## A crystal with a set bulk modulus among crystals that contain tantalum

Target: a bulk modulus of 292 GPa, within 6 GPa. Candidates: 12 crystals that contain tantalum. Method: PET-OMat-S in UPET 0.3.1, one candidate per run. The formation energy of every candidate is known from earlier calculations:

\begin{tabular}{lrr}
\hline
candidate & structure & formation energy (eV/atom) \\
\hline
TiTaCo9W & P3m1 & -0.20 \\
Ta4As3P & C2 & -0.61 \\
Hf2TaSi9C12 & P31m & -0.10 \\
TaVWC2 & R3m & -0.41 \\
HfTaAl4Co6 & Pmm2 & -0.48 \\
Ta2W2MoN5 & C2 & -0.66 \\
LiScTa & P6\_3/mmc & 0.37 \\
Ta4Co2WMo & P4/mmm & -0.10 \\
Zr2TaN3 & P-3m1 & -1.53 \\
TaAlCoPt & P4mm & -0.63 \\
HfTaWC3 & I4mm & -0.47 \\
Ta5NbN6 & Imm2 & -1.18 \\
\hline
\end{tabular}

Among crystals that contain tantalum, earlier results link a higher formation energy to a lower bulk modulus in most cases. The search uses this.

For TiTaCo9W, the first candidate, the bulk modulus comes out as 218 GPa. This is too low, so the next candidate has a lower formation energy: Ta2W2MoN5, at −0.66 eV/atom. It gives 350 GPa. Drawing a straight line through the two latest points gives a formation energy near −0.46 eV/atom, so HfTaWC3 (−0.47 eV/atom) is next. It gives 291 GPa. This crystal is the one sought, and the search ends.